The goal is the biaxial strain in the (010) plane that brings the strain normal to the plane of Y2TaNbO8 (C2) to −1.76 %, with a tolerance of 0.20 %. The runs use PBEsol in VASP 6.6.1. Only the settings -2.4, -1.2, +1.2 and +2.4 % are available for runs.

The first run, at +1.2 %, gives −0.89 %. The value so far is too high. Since a crystal that is stretched in a plane usually gets thinner across it, the search moves to +2.4 %, which gives −1.71 %. This lies within the tolerance of the target, so the search ends here.